**Adjusting the biaxial strain in the (111) plane to give InP (zinc blende) a chosen phonon-limited hole mobility at 300 K normal to the strained plane**

The question here is at which biaxial strain in the (111) plane the phonon-limited hole mobility at 300 K normal to the strained plane of InP (zinc blende) reaches 579.24 cm²/(V s), within 30.00 cm²/(V s). Calculations with PBEsol in Quantum ESPRESSO answer it. The mobility also draws on other calculations: HSE06 bands from VASP, and GGA electron–phonon couplings from Quantum ESPRESSO. Keep in mind that we can only run the calculations at -1.5, -0.75, 0, +0.75 and +1.5 %, so the answer has to be one of those settings.

I started at +0.75 %, which gives 478.54 cm²/(V s).

The value is too low, but a single run cannot show which way the setting should change. A second run at 0 % gives 167.96 cm²/(V s).

Moving this way made things worse. Going back to the other side, at +1.5 %, gives 645.65 cm²/(V s).

The search ends without a match. The target of 579.24 cm²/(V s) falls between the results for the neighbouring settings +0.75 % and +1.5 %, and both miss it by more than the tolerance. +1.5 % comes closest, with 645.65 cm²/(V s). Interpolating linearly, the target would be reached at roughly +1.20 %.